Selecting a crystal with a set shear modulus from crystals that contain gallium

Task: find which of 14 crystals that contain gallium has a shear modulus of 94 GPa, within 3 GPa. The shear modulus is calculated for one candidate at a time with PET-OMAD-S in UPET 0.3.1. The formation energy of every candidate is known from earlier calculations and is listed below.

```
candidate             formation energy (eV/atom)
AlGaSbAs (Pc)                            −0.2269
GaInSbAs (Pmm2)                          −0.1421
GaInSbN (Pm)                              0.0713
GaMoAs (I4mm)                            −0.2526
GaSbAs2 (Pm)                              0.0079
Al3Ga3InN7 (Cm)                          −0.8675
AlGa3Sb3P (Pm)                           −0.1538
Al2Ga2Sb3As (Pm)                         −0.1716
Al3Ga2In4Sb3As6 (Cm)                     −0.1895
Ga2InP3 (I-4m2)                          −0.3178
Ga3In3Sb4As2 (Cm)                        −0.1142
GaCu2BS4 (I-4)                           −0.5136
Ga3In2P5 (Imm2)                          −0.3061
Ga2Pd (antifluorite)                     −0.4551
```

In earlier results on crystals that contain gallium, formation energies and shear moduli mostly move in opposite directions, a higher formation energy going with a lower shear modulus. The search relies on this.

The first candidate is GaInSbN, with a shear modulus of 14 GPa.

Since the value is too low, the next candidate is GaCu2BS4, whose formation energy is lower (−0.5136 eV/atom). Result: 46 GPa.

This is too low, so the next candidate has a lower formation energy: Al3Ga3InN7, with −0.8675 eV/atom. It gives 93 GPa.

With this crystal the target 94 GPa is met, and the search ends after three runs.